**Dependence of the strain normal to the plane of ZnCu2O4 (I4_1/a) on biaxial strain in the (001) plane**

This section finds, by r2SCAN calculations in VASP, the biaxial strain in the (001) plane at which the strain normal to the plane of ZnCu2O4 (I4_1/a) comes within 0.20 % of 0.88 %. Calculations are available only at -2.4, -1.2, +1.2 and +2.4 %.

The first run, at +2.4 %, gives -2.46 %. The result is too low. The next setting, -1.2 %, was taken on the side indicated by the fact that a crystal that is stretched in a plane usually gets thinner across it. It gave 0.87 %. This satisfies the tolerance for the target value 0.88 %, and the search ends after two runs.